The aim here is to find the thickness of a film with (10-10) faces at which V2AlC (P6_3/mmc) has a work function of 3.88 eV, within 0.01 eV. The calculations use r2SCAN in VASP. All geometries were relaxed with PBE first, and the values here were calculated on those. Runs exist for 5, 7.6, 10.1 and 12.6 Å and for no other settings.

The search begins at 10.1 Å, with a result of 3.90 eV. Too high so far. To see which way the value moves, we add a run at 7.6 Å, which gives 4.06 eV.

The direction was wrong. Going the other way, the next run at 12.6 Å gives 3.88 eV. This lands within the tolerance around the target of 3.88 eV, so no further runs are needed.